**Adjustment of the volume per atom of BaSn5 (P6/mmm) by share of Sn replaced by Ga**

The question addressed here is what share of Sn replaced by Ga gives BaSn5 (P6/mmm) a volume per atom of 23.396 Å³, within 0.400 Å³. It is answered by a sequence of PBEsol calculations in GPAW. Calculations are available only at the following settings: 0, 20, 60, 80 and 100 %.

A first calculation at 0 % returns 28.985 Å³.

At the extreme setting used first, the value was too high. This leaves only the settings on one side to be tried. The run at 60 % gives 24.861 Å³.

Linear estimation from the two latest results suggests a setting of about 81 %. The nearest one available, 80 %, returns 23.482 Å³.

This lies within the tolerance around the target of 23.396 Å³, and the search ends after three runs.